The question is which of 12 point defects in crystals that contain carbon has a change in volume per atom of 8.9 %, within 0.4 %. I calculate the change in volume per atom with GFN1-xTB in tblite, one candidate at a time.

From earlier calculations I already have the distance to the site's neighbours of every candidate. They are listed here.

| candidate | crystal structure | defect | mean distance to neighbours (Å) |
|---|---|---|---|
| Ti7C3N4 | R3m | 25% S | 2.519 |
| Si3Ge3SnC | Pmm2 | P-doped, cell of 32 atoms | 2.406 |
| Si3SnC4 | P-43m | Bi-doped, cell of 64 atoms | 2.164 |
| SiGe2C3 | Cm | Sb-doped, cell of 36 atoms | 2.326 |
| Ti4CN3 | Pmmm | 16.7% Cl | 2.389 |
| Si5SnC6 | P3m1 | Sb-doped, cell of 48 atoms | 2.205 |
| GeC | rock salt | N-doped, cell of 32 atoms | 2.249 |
| Ti8C5 | R-3m | 3.12% Zr | 2.250 |
| C | R-3m | 3.12% N, −0.75% biaxial strain in the (0001) plane | 1.394 |
| VC | rock salt | Zr-doped, cell of 32 atoms | 2.205 |
| Ti8CN3 | Cmmm | S-doped, cell of 24 atoms | 2.321 |
| Ti6C5N | P-3m1 | 16.7% Hf | 2.289 |

My choice follows a trend from earlier results for point defects in crystals that contain carbon: a larger distance to the site's neighbours mostly means a larger change in volume per atom.

The first calculation, for Sb-doped Si5SnC6, gives a change in volume per atom of 1.0 %. Below the target, so next comes Ti7C3N4 with 25% S, whose distance to the site's neighbours is larger at 2.519 Å. It gives 9.0 %. This crystal meets the criterion, so I stopped after two runs.